To identify which of 9 crystals of space group Cmcm reaches a band gap of 3.3 eV within 0.1 eV, the band gap is calculated candidate by candidate with r2SCAN as implemented in the unnamed code.

The following table lists the candidates together with their formation energy, taken from earlier calculations.

| candidate | formation energy (eV/atom) |
|---|---|
| NbB | -0.85 |
| Cu2AgSn | 0.09 |
| K2PbO3 | -1.36 |
| SrBiIO2 | -2.07 |
| Cs2PbO3 | -1.36 |
| SrMgO2 | -2.86 |
| Rb2PbO3 | -1.35 |
| Na9Ga4 | -0.03 |
| MgZnAg | 0.02 |

Earlier results indicate that, within crystals of space group Cmcm, the band gap mostly falls as the formation energy rises: those with a higher formation energy have a smaller band gap. The search was directed on this basis.

1. The first candidate is MgZnAg, for which a band gap of 0.0 eV is obtained.
2. This result is too low, so a crystal with a lower formation energy is taken next: SrBiIO2, with a formation energy of -2.07 eV/atom. It gives 3.3 eV.

This crystal is therefore the one that was sought, and the search was concluded after two runs.